### Al5Ga3Sb8 (Cm): share of Sb replaced by As needed for a given volume per atom

At which share of Sb replaced by As does Al5Ga3Sb8 (Cm) have a volume per atom of 26.65 Å³? Tolerance 0.60 Å³. Runs use PET-OMat-S+D3(BJ) in UPET. Settings are limited to 0, 12.5, 62.5, 75 and 100 %. Other values cannot be run.

Started at 12.5 %. Result: 28.23 Å³. Too high. Probe at 62.5 % to find the direction. It gives 25.09 Å³. None of the settings gives a result within the tolerance. The target, 26.65 Å³, lies between the results of the neighbours 12.5 % and 62.5 %. 62.5 % is nearest, with 25.09 Å³. A straight line between them gives about 38 % at the target.